## Crystals that contain phosphorus selected by formation energy

This section identifies which of 14 crystals that contain phosphorus has a formation energy of −0.21 eV/atom, within 0.02 eV/atom. The formation energy is calculated for one candidate at a time with PBE in CP2K 2026.2. Values of volume per atom for the candidates, obtained in earlier calculations, are collected in the table below.

\begin{tabular}{lrr}
\hline
candidate & structure & volume per atom (Å³) \\
\hline
AlP & zinc blende & 20.89 \\
Al2GaAsP2 & P3m1 & 21.82 \\
Ga2In2SbAsP2 & P3m1 & 26.91 \\
Ca12AsP3N4 & Pm & 21.32 \\
SrPd2AsP & P4mm & 19.80 \\
Al4SbAsP2 & R3m & 23.75 \\
BaFe2AsP & I4mm & 19.20 \\
Al4As2PN & R3m & 19.44 \\
MgSiP2 & R-3m & 16.99 \\
AlGa3Sb3P & P3m1 & 27.89 \\
In3SbP2 & I-4m2 & 29.93 \\
YAlInP3 & I4mm & 20.50 \\
AlIn2Sb2P & Imm2 & 30.84 \\
Zr4Al2SbP & Pm & 19.81 \\
\hline
\end{tabular}

The choice of candidates rests on a trend seen in earlier results for crystals that contain phosphorus, where a larger volume per atom mostly comes with a higher formation energy.

For the first candidate, Al2GaAsP2, the calculation gives −0.54 eV/atom. Since the result is too low, Ga2In2SbAsP2 is chosen next for its larger volume per atom (26.91 Å³). Its calculation yields −0.20 eV/atom. With its result inside the tolerance, this crystal is the one sought, and no further candidates are examined.